# Finding the pressure that gives Si (diamond) a set lattice parameter a

We sought the pressure at which the lattice parameter a of Si (diamond) reached 5.2411 Å to within 0.0100 Å, using spline MEAM calculations in LAMMPS 22 Jul 2025. Runs were possible only at 0, 2, 4, 6 and 8 GPa.

At 4 GPa, the first result was 5.3433 Å. 6 GPa came next and gave 5.2931 Å. It was chosen because the value had been too high and pressure usually shortens the lattice parameters.

Following a straight line through the previous two runs to about 8.1 GPa, we ran at the nearest setting, 8 GPa, and obtained 5.2352 Å. That result lay close enough to the target of 5.2411 Å, so no further runs were made.